Workflow record: density of TiSiO4 (P-3m1) controlled by pressure

At which pressure would the density of TiSiO4 (P-3m1) come to 1.944 g/cm³, within 0.006 g/cm³? This was determined by PET-OMat-S calculations in UPET 0.3.1. The workflow allowed runs at 0, 2, 4, 6 and 8 GPa and at no other settings.

The first run, at 0 GPa, gave 1.882 g/cm³. The current value was too low, and pressure raises the density. Accordingly, 2 GPa was chosen as the next setting. Its run gave 1.915 g/cm³. A linear estimate from the last two runs put the target at about 3.8 GPa, so the next run was made at the nearest available setting, 4 GPa. It gave 1.948 g/cm³. This was within the tolerance of the target, and the search ended after three runs.